At which biaxial strain in the (0001) plane does the strain normal to the plane of GaS (P6_3/mmc) reach 0.554 %, within 0.070 %? Calculations with PBE+D3(BJ) in Quantum ESPRESSO 7.5 are used to answer this question. Calculations are available only at the following settings: -1.6, -0.8, +0.8 and +1.6 %.

A first calculation at −1.6 % yields 0.743 %. It is well established that a crystal that is stretched in a plane usually gets thinner across it. As the current result was too high, the setting +0.8 % was the sensible next choice, and it returned −0.482 %. As the target lies between the outcomes at −1.6 % and +0.8 %, the following calculation is placed at −0.8 %, and it returns 0.404 %. This search finds no suitable setting. The results for the neighbouring settings −1.6 % and −0.8 % enclose 0.554 %, though neither comes within the tolerance. The nearer result belongs to −0.8 %, at 0.404 %, and a linear interpolation between the pair meets the target at about −1.15 %.